Which of 10 crystals of space group Pm has a band gap of 3.1 eV, within 0.1 eV? We calculate the band gap one candidate at a time with PBEsol in GPAW 26.7.0. All crystal structures had been relaxed with PBE prior to these calculations. The table gives the known mean atomic mass of every candidate.

| candidate | mean atomic mass (u) |
|---|---|
| KNaH2Se2 | 37 |
| GaAl3N4 | 26 |
| Ga2Hg3Pt3 | 166 |
| Hf4PtSi3 | 124 |
| Ta2WMoP4 | 96 |
| Si3Ge3N8 | 30 |
| AlGaIn2As2N2 | 63 |
| AlGa2BiN4 | 54 |
| Al3BN4 | 18 |
| GaInN2 | 53 |

Earlier results show that crystals of space group Pm with a higher mean atomic mass mostly have a smaller band gap. The selection follows this trend.

We start with Hf4PtSi3, whose band gap comes out as 0.0 eV. Too low. A lower mean atomic mass is needed, so Si3Ge3N8 (mean atomic mass 30 u) is calculated, giving 3.1 eV. This crystal meets the target of 3.1 eV, ending the search after two runs.